## Search among crystals of space group I4mm for a target maximum atomic spin moment

The maximum atomic spin moment of 10 crystals of space group I4mm is calculated one candidate at a time, with PBEsol in Quantum ESPRESSO 7.5, until one reaches 0.657 μB within 0.040 μB. Geometries come from a prior relaxation with PBE.

Earlier calculations provide the density of states near the Fermi level listed below for each candidate.

<table>
<tr><th>candidate</th><th>DOS within 0.2 eV of the Fermi level (states/eV per atom)</th></tr>
<tr><td>Fe2Co2Ni3</td><td>1.0</td></tr>
<tr><td>CoNiCu</td><td>0.9</td></tr>
<tr><td>Fe2Co2Au3</td><td>1.0</td></tr>
<tr><td>KLaMoO4</td><td>0.3</td></tr>
<tr><td>FeCoPt</td><td>1.0</td></tr>
<tr><td>CoNiPt</td><td>1.1</td></tr>
<tr><td>CoPdPt</td><td>1.0</td></tr>
<tr><td>CoCuPt</td><td>0.9</td></tr>
<tr><td>CoNiPd</td><td>1.1</td></tr>
<tr><td>FeNi3Pt</td><td>1.3</td></tr>
</table>

Within crystals of space group I4mm, earlier results show density of states near the Fermi level and maximum atomic spin moment mostly rising together, a higher density of states near the Fermi level with a larger maximum atomic spin moment. This guides the search.

Starting with CoPdPt gives a maximum atomic spin moment of 2.103 μB.

Too high. Next is a crystal with a lower density of states near the Fermi level: CoNiCu, at 0.9 states/eV per atom. It gives 1.761 μB.

This is too high, so the next candidate has a lower density of states near the Fermi level: KLaMoO4, with 0.3 states/eV per atom. It gives 0.650 μB.

This is within the tolerance, and the search stops at this crystal after three runs.